Calculations with PBE+D3(BJ), performed in GPAW, are used to determine the strain along [11-20] under uniaxial stress at which TiReW2S8 (P3m1) attains a density of 6.758 g/cm³, to within 0.008 g/cm³. The set of settings at which calculations were possible is limited to -2, -1, 0, +1 and +2 %.

The search begins at 0 %, where the value obtained is 6.795 g/cm³. The value obtained so far is too high. Since stretching a crystal usually lowers its density, the next run uses +1 %, which gives 6.760 g/cm³. This value meets the target of 6.758 g/cm³ within the tolerance, so no further runs are required.